The strain along [001] under uniaxial stress at which the density of Mo (bcc) comes to 10.113 g/cm³, within 0.010 g/cm³, is sought. Calculations were performed with PET-MAD-S 1.6 in UPET. No settings other than -2.4, -1.2, 0, +1.2 and +2.4 % were considered in the calculations.

A first run is made at 0 %. It gives 10.076 g/cm³.

The next run used -1.2 %, which gave 10.135 g/cm³. This setting was chosen on the side indicated by physics, since stretching a crystal usually lowers its density and the preceding value was too low. The closest result, 10.135 g/cm³, was obtained with -1.2 %, but it lies outside the tolerance, as does the result for the other neighbouring setting. Of the two settings, -1.2 % and 0 %, neither reaches 10.113 g/cm³, which lies between their results. Linear interpolation gives about -0.8 %.